Which of 12 point defects in crystals that contain zinc has a maximum gap near the Fermi level of 1.13 eV, within 0.06 eV? We calculate the maximum gap near the Fermi level one candidate at a time with HSE06 in the unnamed code. The table below lists the change in volume per atom for each candidate, taken from earlier calculations.

| candidate | crystal structure | defect | change in volume (%) |
|---|---|---|---|
| ZnCdSi2As4 | I-4 | Hg-doped, cell of 64 atoms | 0.6 |
| ZnSnO3 | R-3 | Se-doped, cell of 40 atoms | 2.3 |
| ZnGeO3 | R3c | S-doped, cell of 40 atoms | 3.7 |
| Cu2ZnSnS4 | I-42m | Fe-doped, cell of 32 atoms | 0.1 |
| ZnSe | wurtzite | Ge-doped, cell of 36 atoms | 1.9 |
| ZnAg2GeTe4 | I-4 | Si-doped, cell of 32 atoms | -0.5 |
| Zn3Al2Se6 | R3 | 16.7% In | 4.3 |
| Zn2PN3 | Cmc2_1 | 25% Hg | 6.2 |
| ZnCd6Se3S4 | R3m | As-doped, cell of 42 atoms | 0.6 |
| KZn2BBr2O3 | R32 | S-doped, cell of 36 atoms | 1.0 |
| ZnCu2SiTe4 | I-42m | S-doped, cell of 32 atoms | -2.2 |
| Sr2ZnCu2S2O2 | I4/mmm | 10% Cl | 3.7 |

Earlier results for point defects in crystals that contain zinc point to a trend. A larger change in volume per atom mostly comes with a larger maximum gap near the Fermi level, so we pick candidates accordingly. Candidate one: Ge-doped ZnSe. Result: 1.44 eV. The last value is too high. A smaller change in volume per atom points to S-doped KZn2BBr2O3, at 1.0 %, which gives 4.77 eV. This step, to S-doped KZn2BBr2O3, went against the expected trend and away from the target. So the change in volume per atom is only part of the picture, and the search continues. As the value exceeds the target, the next candidate is chosen with a smaller change in volume per atom. This is S-doped ZnCu2SiTe4 (-2.2 %), which yields 1.12 eV. The result is close enough to 1.13 eV, so we have found the crystal we were after.